Data for crystals of space group P-4m2: locating a given density

Calculations with PET-MAD-S 1.6+D3(BJ) in UPET are used to find, among 11 crystals of space group P-4m2, one whose density is 3.4 g/cm³ within 0.1 g/cm³. Candidates are taken one at a time.

For every candidate, the mean atomic mass is known in advance:

| candidate | mean atomic mass (u) |
|---|---|
| GaBN2 | 27.14 |
| SiC3 | 16.03 |
| ScInN2 | 46.95 |
| Ga3CuAs2Te2 | 84.72 |
| Ti2PdPtSiGe | 82.99 |
| In3CuP2Te2 | 90.64 |
| Ga2PN | 46.11 |
| GeSiC2 | 31.18 |
| InAlSb2 | 96.33 |
| CdHgS2 | 94.28 |
| ZrHfS4 | 66.33 |

The choice is guided by earlier results for crystals of space group P-4m2: within that group, those with a higher mean atomic mass mostly show a higher density.

The search starts with CdHgS2, which gives 6.2 g/cm³.

Too high, so the search moves to a lower mean atomic mass. GaBN2, at 27.14 u, yields 5.4 g/cm³.

This is too high, so the next candidate has a lower mean atomic mass: SiC3, with 16.03 u. It gives 3.4 g/cm³.

The search therefore ends here, after three runs, with this crystal as the answer.